Which of 10 crystals that contain lanthanum has an elastic constant C12 of 76.78 GPa, to within 2.00 GPa, is determined by calculating one candidate after another with MACE-MPA-0 in MACE 0.3.16.

The candidates are listed below together with their formation energy, taken from earlier calculations.

```
candidate   structure  formation energy (eV/atom)
La2MnGa6        Fm-3m                       −0.59
LaBi3      Cu3Au type                       −0.57
La4InTe3       I4/mmm                       −1.34
La3AlN          Pm-3m                       −0.79
RbLaAu4O8         I-4                       −1.08
La2Se2S         P-6m2                       −1.84
LaGdSO2          P3m1                       −3.26
LaYCu2Sb4        P4mm                       −0.68
LaGdSeO2         P3m1                       −3.20
LaGdTeO2         P3m1                       −3.01
```

The choice of the next candidate was guided by earlier results for crystals that contain lanthanum, according to which the elastic constant C12 mostly falls as the formation energy rises.

The first candidate is LaYCu2Sb4, for which an elastic constant C12 of 47.52 GPa is obtained. With the result below the target, LaGdTeO2 is selected next for its lower formation energy of −3.01 eV/atom. This yields 60.20 GPa. This result is too low, so a crystal with a lower formation energy is taken next: LaGdSO2, with a formation energy of −3.26 eV/atom. It gives 75.71 GPa. This crystal is thus the one sought, and no further candidates were calculated. In total, three runs were made.